The aim of this numerical experiment is to find, among 13 crystals that contain lead, one whose minimum direct gap is 3.24 eV within 0.10 eV. The minimum direct gap is calculated with PBE in SIESTA, one candidate at a time.

For each candidate, the formation energy is already known from previous calculations, as the table shows.

| candidate | structure | formation energy (eV/atom) |
|---|---|---|
| PbSe2O5 | P2_1/c | -0.7201 |
| Cd2Pb8Te5S5 | Cm | -0.4676 |
| HfTa2PbSe8 | Cm | -0.6522 |
| BaZr2PbO6 | Pm | -2.9834 |
| ZnHgPb6Se8 | P2/m | -0.5264 |
| Ca2PbF6 | P-3m1 | -3.5542 |
| Zr2HfPb3O9 | P4/mmm | -2.6021 |
| HfAl2PbO6 | R32 | -2.6516 |
| Na2TiPbO4 | I-4m2 | -1.8860 |
| ZrHfPb2O6 | P4/mmm | -2.5270 |
| NbPb2SbO6 | Amm2 | -1.6403 |
| CaZr2PbO6 | Amm2 | -2.9379 |
| Pb5SeS4 | R-3m | -0.6353 |

The choice of candidate follows a trend seen in earlier results for crystals that contain lead: where the formation energy is higher, the minimum direct gap is mostly smaller. We begin with Cd2Pb8Te5S5, and the calculation gives 1.01 eV. To raise the value toward the target, a crystal with a lower formation energy is chosen next: ZrHfPb2O6, at -2.5270 eV/atom, which gives 2.32 eV. Because the last result is too low, we move to Ca2PbF6, whose formation energy of -3.5542 eV/atom is lower. The calculation yields 5.00 eV. From the last two results on a straight line, the target lies at about -2.8796 eV/atom in formation energy. The run on CaZr2PbO6 (-2.9379 eV/atom) gives 3.28 eV. That agrees with the target of 3.24 eV closely enough, so this is the crystal in question, and the search stops.